Tuning the mean nearest-neighbour distance of Cd5Hg3SeS7 (R3m) by strain along [0001] under uniaxial stress

The strain along [0001] under uniaxial stress is sought at which the mean nearest-neighbour distance of Cd5Hg3SeS7 (R3m) comes to 2.592 Å, within 0.001 Å. The mean nearest-neighbour distance is calculated with PET-OMat-S in UPET. Only the settings 0, +1.5, +3 and +4.5 % are available for calculation.

At 0 %, the first run gives 2.585 Å. The value so far is too low. Since stretching a crystal usually moves its atoms apart, the next setting is +3 %, on the side this indicates. It gives 2.598 Å. The linear estimate is about +1.6 %, and the nearest setting available is +1.5 %. It gives 2.592 Å. The result lies within the tolerance around the target 2.592 Å. The search stops after three runs.